A volume per atom of 10.218 Å³, within 0.800 Å³, is to be found among 12 crystals of space group Pm-3m. Calculations with r2SCAN in the unnamed code are carried out for one candidate at a time. For all candidates the mean atomic mass is known in advance. The values are given in the following table.

```
candidate  mean atomic mass (u)
Sr4TeS3                      72
Lu3PbS4                     108
Ni3RuSi8                     42
Hf3CuN4                      82
SnPb3S4                     109
Sr3GeO                       70
Pd4C                         88
Zr3TiN4                      47
Pb4SeS3                     125
Ba3MgO                       90
Si4GeSn3                     68
Zr3VO8                       38
```

For crystals of space group Pm-3m, a higher mean atomic mass has mostly been found to go with a larger volume per atom in earlier results, and the choice of the next candidate is guided accordingly.

The calculation is first performed for Lu3PbS4, yielding a volume per atom of 21.108 Å³.

This result is too high, so a crystal with a lower mean atomic mass is taken next: Sr4TeS3, with a mean atomic mass of 72 u. It gives 30.351 Å³.

The result obtained for Sr4TeS3 does not follow the expected trend and moves away from the target. Hence the mean atomic mass is not all that counts, and additional candidates are calculated. A crystal with a lower mean atomic mass is needed because the last value is too high. The choice falls on Zr3VO8 (mean atomic mass 38 u), which gives 10.475 Å³.

The result lies within the tolerance of the target, so this is the crystal that was looked for, and the search is concluded after three runs.